# Finding a target volume per atom among crystals that contain tin

The goal here is to find, among 12 crystals that contain tin, one with a volume per atom of 25.773 Å³, within 0.500 Å³. Candidates were calculated one after another with PET-MAD-S 1.6+D3(BJ) in UPET 0.3.1. Below are the candidates with their mean atomic mass, a property known in advance.

| candidate | mean atomic mass (u) |
|---|---|
| HfSnO4 (Cmmm) | 60.2 |
| ZrSn3Se7S (Cm) | 86.0 |
| Cu2ZnSnS4 (I-4) | 54.9 |
| SnPI (Cm) | 92.2 |
| Sn3N4 (P31c) | 58.9 |
| SiSn3Se8 (P-3m1) | 84.7 |
| Si3Sn3N8 (C2) | 39.5 |
| GeSn3Se3S5 (Pm) | 68.8 |
| Sn3SeS5 (P3m1) | 66.2 |
| SiGe2Sn (P3m1) | 73.0 |
| MgSnO2 (Imma) | 43.8 |
| HfSnSe4 (C2/m) | 102.2 |

Among crystals that contain tin, a higher mean atomic mass has mostly gone with a larger volume per atom in earlier results, and the search uses this.

The search begins with MgSnO2, which gives 16.361 Å³. Below the target, so the search turns to a higher mean atomic mass. For SiGe2Sn, with a mean atomic mass of 73.0 u, the result is 24.847 Å³. That is too low, so a crystal with a higher mean atomic mass comes next: ZrSn3Se7S, with a mean atomic mass of 86.0 u. It gives 25.700 Å³. The search is finished: this is the crystal that was sought, found after three runs.